Number of layers as a means of setting the band gap of MoSeS (P6_3mc)

The aim is to find the number of layers at which MoSeS (P6_3mc) has a band gap of 0.8 eV, to within 0.1 eV. Calculations were carried out with PBE+D3(BJ) in GPAW 26.7.0. Calculations are available only at 1, 2, 3 and 4 layers.

The value obtained at 3 layers, the starting point, is 0.2 eV. The result lies too low, and one run alone does not indicate the direction of change. A second calculation at 2 layers yields 0.9 eV. This value meets the target within the tolerance, and the search is therefore complete.